Here the search runs over 14 crystals that contain indium: the aim is an effective electron mass of 0.60 mₑ, within 0.02 mₑ, and each candidate is calculated on its own with PBEsol in VASP 6.6.1. Earlier calculations already give the band gap of each candidate, as the table below shows.

<table>
<tr><th>candidate</th><th>band gap (eV)</th></tr>
<tr><td>AlInS3 (R-3)</td><td>1.457</td></tr>
<tr><td>Al2InF9 (P-3m1)</td><td>5.387</td></tr>
<tr><td>Ga2In2AsP3 (Amm2)</td><td>0.564</td></tr>
<tr><td>Al2GaIn2As2P3 (Pm)</td><td>0.626</td></tr>
<tr><td>YSc2In3N6 (I4mm)</td><td>0.514</td></tr>
<tr><td>ScAlGa3InN6 (Cm)</td><td>1.669</td></tr>
<tr><td>CaIn2P2 (P6_3/mmc)</td><td>0.456</td></tr>
<tr><td>YAl2InN4 (R3m)</td><td>1.150</td></tr>
<tr><td>Y2ScAlIn4N8 (P3m1)</td><td>0.844</td></tr>
<tr><td>TaInGe2O6 (P4/mmm)</td><td>0.670</td></tr>
<tr><td>LuIn2BiO6 (P-3m1)</td><td>1.174</td></tr>
<tr><td>K2LiInCl6 (P4/mmm)</td><td>1.367</td></tr>
<tr><td>GaInCdO4 (R3m)</td><td>0.645</td></tr>
<tr><td>RbInBr4 (P2_1/c)</td><td>1.866</td></tr>
</table>

Previous results for crystals that contain indium suggest a useful rule: where the band gap is larger, the effective electron mass is mostly larger too. The search makes use of this.

We start with GaInCdO4, which gives 0.15 mₑ. The last result is too low. Going to a larger band gap means Al2InF9, with 5.387 eV, and its result is 0.61 mₑ. This is the crystal being sought, so the search ends here.